We search 10 films with (10-10) faces for one with a work function of 4.40 eV within 0.07 eV, calculating work function with r2SCAN in VASP for one candidate at a time. Previously calculated mean nearest-neighbour distances for all candidates are as follows.

```
candidate	crystal structure	film	mean nearest-neighbour distance (Å)
TiPdGe(10-10)	P-62m	7.6 Å	2.5463
BaMg2(10-10)	P6_3/mmc	17.0 Å	3.3390
NiCuSb2(10-10)	P-3m1	14.0 Å	2.5412
Na3P(10-10)	P6_3/mmc	8.5 Å	2.6940
NbW2(10-10)	CdI2 type	3.9 Å	2.4970
PdTe(10-10)	NiAs type	7.2 Å	2.7341
SrAg4Sb2(10-10)	R-3m	6.8 Å	2.8391
YMgTl(10-10)	P-62m	6.5 Å	2.9573
RhB(10-10)	NiAs type	11.6 Å	2.0873
ZnGeN2(10-10)	R-3m	5.1 Å	1.9208
```

Previous results for films with (10-10) faces establish a tendency for the work function to be smaller where the mean nearest-neighbour distance is larger. The search makes use of this.

The first candidate, Na3P(10-10), gives a work function of 3.02 eV.

The value falls short of the target. RhB(10-10), whose mean nearest-neighbour distance is smaller at 2.0873 Å, is calculated next. It gives 4.37 eV.

The crystal therefore matches the target of 4.40 eV within tolerance, after two runs.